## Search among crystals of three elements for a chosen mean nearest-neighbour distance

This entry searches 9 crystals of three elements for a mean nearest-neighbour distance of 1.662 Å, within 0.030 Å. Each candidate is calculated in turn with PBE+U in the unnamed code. Each candidate is listed below with its mean atomic mass, which is already known.

```
candidate     structure  mean atomic mass (u)
Cu2SeO            P-6m2                    56
Si3GeO8          P4/mmm                    24
WMo2S9            P-3m1                    55
TiSiO4            F-43m                    23
Hf3TiO8           I-42m                    59
Hf3GeO8          P4/mmm                    61
GdNiSb     half-Heusler                   113
Zn2TeSe           P-4m2                    84
Cu2TeSe           P-6m2                    83
```

For crystals of three elements, the mean atomic mass and the mean nearest-neighbour distance mostly rise together. Earlier results show this. The choice of the next candidate follows it.

1. The first candidate is Hf3GeO8. Its mean nearest-neighbour distance comes out at 2.179 Å.
2. This is too high. A crystal with a lower mean atomic mass is next: TiSiO4, with 23 u. It gives 1.662 Å.

This crystal is the match. The search took two runs.